## Screening crystals of space group P2_1/c for a chosen band gap

The target is a band gap of 3.29 eV, within 0.10 eV, among 9 crystals of space group P2_1/c. Each candidate is calculated separately with SCAN in VASP. These calculations use structures previously relaxed with PBE.

The table lists the known mean atomic mass of every candidate.

| candidate | mean atomic mass (u) |
|---|---|
| Sr2Bi2O5 | 74.8 |
| YNbO4 | 41.0 |
| Ba2Bi2O5 | 85.8 |
| Ca2Bi2O5 | 64.2 |
| CoAgBi4 | 167.1 |
| SiGeO4 | 27.5 |
| CdSb4 | 119.9 |
| CoAgP4 | 48.4 |
| CoAgSb4 | 109.0 |

Earlier results for crystals of space group P2_1/c show that those with a higher mean atomic mass mostly have lower values of band gap. This guides the choice. For Sr2Bi2O5, the first candidate, the band gap is 2.37 eV. The value is too low, so CoAgP4 is tried next for its lower mean atomic mass of 48.4 u. It gives 0.00 eV. The step to CoAgP4 went away from the target despite the rule of thumb. Since the mean atomic mass is not all that counts, the search goes on. Since the value falls short of the target, the next candidate should have a lower mean atomic mass. The calculation for SiGeO4, whose mean atomic mass is 27.5 u, gives 3.27 eV. That meets the target of 3.29 eV, and the search stops after three runs.